Which share of Se replaced by S brings TaMoSe4 (single layer) to the wanted mean nearest-neighbour distance?

We look for the share of Se replaced by S at which the mean nearest-neighbour distance of TaMoSe4 (single layer) reaches 2.477 Å, within 0.006 Å, and answer this with MACE-MPA-0 calculations in MACE 0.3.16. We restrict the search to 0, 25, 50, 75 and 100 %, since the setup allows runs at these settings only.

At 0 %, the first calculation yields 2.565 Å. At the outermost setting the first run gives a value that is too high. The remaining candidates all lie on one side, and the next run, with 25 %, gives 2.501 Å. The change goes the right way but does not reach the target yet. A run further on, at 50 %, gives 2.478 Å. This is within the tolerance, so the search ends.